A screen of crystals that contain tin for a chosen effective electron mass

Using PBE in VASP 6.6.1, we calculate the effective electron mass of 10 crystals that contain tin one by one until a value of 0.11 mₑ, within 0.02 mₑ, is found.

The band gap of each candidate is known from earlier calculations and is listed in the following table.

| candidate | structure | band gap (eV) |
|---|---|---|
| HfTi2SnO8 | Imm2 | 1.788 |
| NaSnP | P6_3mc | 0.571 |
| K2SnPbBr6 | P4/mmm | 1.040 |
| Ge3Sn3N8 | R3 | 0.460 |
| K2SnBr6 | Fm-3m | 1.215 |
| HfSnO4 | P-4m2 | 1.762 |
| CdSnF4 | R-3m | 2.157 |
| Hf2GeSnO8 | Cmm2 | 2.292 |
| Sn2Pb4Sb2O13 | Imm2 | 1.322 |
| SiSn3O8 | P2/m | 1.082 |

In crystals that contain tin, as earlier results show, those with a larger band gap mostly also have a larger effective electron mass. The search is directed accordingly.

We start with K2SnPbBr6, which gives 0.18 mₑ. The value exceeds the target, so we turn to a smaller band gap and calculate NaSnP (0.571 eV), which yields 0.28 mₑ. The calculation for NaSnP does not follow the rule of thumb, since the result moves away from the target. Other factors besides the band gap matter, so we continue. With the result above the target, we continue with Ge3Sn3N8, whose band gap is smaller at 0.460 eV. It gives 0.12 mₑ. This crystal is therefore the one that was sought, and the search ends after three runs.